# Screening films that contain strontium by surface energy

This entry searches 9 films that contain strontium for one with a surface energy of 0.495 J/m², allowing 0.020 J/m². I calculate candidates in turn with PBE, using VASP 6.6.1.

Below, the candidates are listed with their mean nearest-neighbour distance, taken from earlier calculations.

| candidate | crystal structure | film | mean nearest-neighbour distance (Å) |
|---|---|---|---|
| Sr2PdO3(100) | Immm | 5.4 Å | 2.13 |
| BaSrMg2(010) | Cm | 6.1 Å | 3.31 |
| BaSrF4(11-20) | R-3m | 4.3 Å | 2.46 |
| SrCaTeS(11-20) | R3m | 4.4 Å | 2.79 |
| SrTiO3(100) | I4/mcm | 8.3 Å | 2.01 |
| SrCuO2(001) | Cmcm | 6.0 Å | 2.05 |
| SrCd2As2(0001) | P-3m1 | 7.3 Å | 2.79 |
| Sr2SO(11-20) | R-3m | 5.9 Å | 2.59 |
| SrCa(110) | P4/mmm | 8.6 Å | 3.99 |

The choice is guided by earlier results for films that contain strontium. In these, crystals with a larger mean nearest-neighbour distance mostly have a lower surface energy. Sr2SO(11-20) is calculated first and gives 0.804 J/m². That is too high, so the next candidate should have a larger mean nearest-neighbour distance: BaSrMg2(010), with 3.31 Å. It gives 0.460 J/m². The result is below the target. I turn to a crystal with a smaller mean nearest-neighbour distance, SrCaTeS(11-20) (2.79 Å), which gives 0.485 J/m². The search is complete after three runs, since this crystal is the one that was looked for.